**How we set the density of SiSnPbC (P3m1) by changing the pressure**

What we set out to find was the pressure that brought the density of SiSnPbC (P3m1) to 7.36 g/cm³ within 0.01 g/cm³, using rev-vdW-DF2 calculations in Quantum ESPRESSO. Only the settings 0, 0.5, 1 and 2 GPa are admissible for the calculations.

We opened with a run at 2 GPa. It returned 7.48 g/cm³. At this point the value was too high. We knew that pressure raises the density, so we moved to 1 GPa, which gave 7.37 g/cm³. That was within the tolerance, so we stopped there.